Which share of Br replaced by I gives Ca4SiBr4 (P-43m) a mean nearest-neighbour distance of 2.999 Å, within 0.007 Å? Runs with PET-OMAD-S in UPET are carried out until this is settled. Calculations can be carried out only at the following settings: 0, 25, 50, 75 and 100 %.

The run at 50 % serves as a starting point and gives 2.971 Å. This is too low. Since a single run does not show in which direction to proceed, a second run is made at 25 %. It gives 2.948 Å. A linear estimate from the last two runs places the target near 80 %. We therefore run at 75 %, the closest setting available, and obtain 3.003 Å. Since this is within the tolerance, the search is complete.

The runs described in this section are listed below in chronological order.

<table>
<tr><th>share replaced (%)</th><th>mean nearest-neighbour distance (Å)</th></tr>
<tr><td>50</td><td>2.971</td></tr>
<tr><td>25</td><td>2.948</td></tr>
<tr><td>75</td><td>3.003</td></tr>
</table>